For TiO2 (Pnma), we searched for the thickness of a film with (001) faces yielding an electron affinity of 4.010 eV within 0.010 eV, with each run calculated at the PBE level in CP2K. Prior to these calculations, all structures were relaxed with PBEsol. Runs can be carried out only at 4.5, 9, 13.5 and 18 Å, with no intermediate settings.

The search starts at 18 Å with a result of 3.974 eV. With the first run placed at one end of the range of settings and its result too low, all remaining candidates lie on a single side. Among them, 9 Å comes next, and it gives 4.013 eV. With this result inside the tolerance, the search stops, having taken two runs in total.